Search among 11 crystals that contain bismuth for a volume per atom of 10.686 Å³ (tolerance 0.800 Å³). Each candidate run separately, SevenNet-l3i5+D3(BJ) in SevenNet 0.13.0.

Table of candidates with mean atomic mass, known in advance:

| candidate | structure | mean atomic mass (u) |
|---|---|---|
| BiSbTeSe2 | R-3m | 123.3 |
| BiSbTe2 | P3m1 | 146.5 |
| SrSnBi2O6 | R32 | 72.0 |
| BiSb5Te9 | Cm | 131.1 |
| BiTeCl | P6_3mc | 124.0 |
| BaAgBi | P6_3/mmc | 151.4 |
| BiSI | Pnma | 122.6 |
| Bi2Te2O | C2/m | 137.8 |
| LaAl2BiO6 | P4/nbm | 49.8 |
| Bi2TeS2 | R-3m | 121.9 |
| Ge3SnBi4O14 | R-3m | 63.5 |

Guide for the search: in earlier results for crystals that contain bismuth, volume per atom mostly rises with mean atomic mass, a higher mean atomic mass going with a larger volume per atom. Run 1, BaAgBi: volume per atom 32.430 Å³. Above target. The next candidate, Ge3SnBi4O14, has a lower mean atomic mass of 63.5 u and returns 12.555 Å³. From the last two results, linearly, target at mean atomic mass ≈ 55.2 u. LaAl2BiO6 comes closest with 49.8 u and gives 10.840 Å³. This is the crystal sought. Search closed.